For Ge3N4 (P31c), the question is which biaxial strain in the (0001) plane gives a minimum direct gap of 3.770 eV, to within 0.050 eV. It is answered with HSE06@PBE calculations in GPAW. Before the calculations, the structures were relaxed using r2SCAN. The choice of setting is confined to -2, -1, 0, +1 and +2 %.

A first run at −2 % yields 4.198 eV.

The search began at one end of the range, where the value came out too high. Moving to the only side left, 0 % gives 3.767 eV.

This is within the tolerance, so the search ends.

Interpolation between the runs puts exactly 3.770 eV at about −0.01 %.